Goal: find which of 14 crystals that contain indium has a net spin moment per atom of 0.892 μB, within 0.060 μB. Candidates are calculated one at a time with r2SCAN in VASP 6.6.1. All calculations use structures relaxed with PBEsol. Known density of states near the Fermi level of the candidates, from earlier calculations:

| candidate | DOS within 0.2 eV of the Fermi level (states/eV per atom) |
|---|---|
| GaIn2FeTe6 (P-6m2) | 0.440 |
| In4Mo (Immm) | 0.296 |
| In2Fe3 (R-3m) | 0.781 |
| Mn3In2Ru3C2 (P4mm) | 0.470 |
| InNi3 (P6_3/mmc) | 0.845 |
| Mn2GaInNi4 (R-3m) | 0.678 |
| Ti3InO6 (R3) | 0.399 |
| In2Fe4Co (R-3m) | 0.582 |
| InCo4Ge3 (R3) | 0.241 |
| InCoO3 (cubic perovskite) | 0.274 |
| Mn4AlInB4 (Cmmm) | 0.639 |
| LaInNi2O6 (R3) | 0.096 |
| Li4In2CoAg (R3m) | 0.397 |
| InCuSn2O6 (Pmm2) | 0.188 |

For crystals that contain indium, earlier results link a higher density of states near the Fermi level mostly to a larger net spin moment per atom. The next candidate is chosen accordingly.

Mn2GaInNi4 comes first and gives 1.156 μB. This is too high, so next is a crystal with a lower density of states near the Fermi level: In2Fe4Co, with 0.582 states/eV per atom. It gives 1.630 μB. In2Fe4Co goes against the expected trend and lands further from the target, so more than density of states near the Fermi level matters here. The search continues. Since the value is too high, we pick InCoO3, whose density of states near the Fermi level is lower at 0.274 states/eV per atom. The result is 0.000 μB. The last two results, joined by a straight line, point to a density of states near the Fermi level near 0.443 states/eV per atom. Among those left, GaIn2FeTe6 at 0.440 states/eV per atom is closest, and it gives 0.349 μB. The value falls short, so we choose a higher density of states near the Fermi level. Mn3In2Ru3C2, with 0.470 states/eV per atom, gives 0.854 μB. This crystal fits the target within tolerance, so the search stops here.